At what thickness of a film with (11-20) faces does the surface energy of TiMoN2 (P-6m2) come to 2.73 J/m², within 0.01 J/m²? To answer this, we carried out LDA calculations with Quantum ESPRESSO 7.5. Only the settings 4.3, 5.7, 7.1 and 8.6 Å are accessible in these calculations.

Starting at 4.3 Å, we obtain 2.75 J/m².

Because the first run was made at an extreme setting and its value came out too high, the search can move in one direction only. With 5.7 Å, the result is 2.73 J/m².

With this, the target of 2.73 J/m² is met within the tolerance, and the search is finished after two runs.